The task is to find the biaxial strain in the (001) plane at which NaLiMn2S4 (Pm) has a volume per atom of 21.8 Å³, to within 0.1 Å³. The calculations use PBE in VASP. Only -4.5, -3, -1.5 and 0 % can be chosen as settings for a run.

We start at -1.5 % and obtain 21.5 Å³. At this point the value is too low. Recall that stretching a crystal usually gives it more volume. Following this, we move to 0 %, which gives 21.8 Å³. That is within the tolerance, and the search ends here.